We want to find the biaxial strain in the (001) plane at which the maximum atomic spin moment of Fe4AsP (P4mm) comes to 2.089 μB, to within 0.020 μB, and use PBEsol calculations in GPAW 26.7.0 for this purpose. It is worth keeping in mind that the runs are limited to a fixed set of settings, namely -2.4, -1.2, 0, +1.2 and +2.4 %.

Our first run is at −2.4 %. It gives 1.647 μB. Since the first run, made at the end of the range, gave a value that was too low, every setting that could raise it lies on the same side. We take 0 % next and find 1.868 μB. A linear estimate based on the last two runs places the target at roughly +2.4 %. At +2.4 %, the closest setting we can use, the result is 2.092 μB. With this value inside the tolerance, the search is complete after three runs.